Finding the pressure that gives Sr2IrO4 (I4/mmm) a chosen volume per atom

The task is to find the pressure that brings the volume per atom of Sr2IrO4 (I4/mmm) to 14.087 Å³, within 0.020 Å³. Each run is a PBE calculation in VASP. Runs are available only at 0, 1.5, 3 and 4.5 GPa.

The starting point is 3 GPa. There the value is 13.955 Å³. So far the value is too low. We know that pressure lowers the volume per atom. The search therefore moves to 0 GPa. The result is 14.253 Å³.

The last two runs define a straight line. That line hits the target at roughly 1.7 GPa. The run at 1.5 GPa, the nearest setting, gives 14.100 Å³. That result is close enough to the target of 14.087 Å³. The search stops here.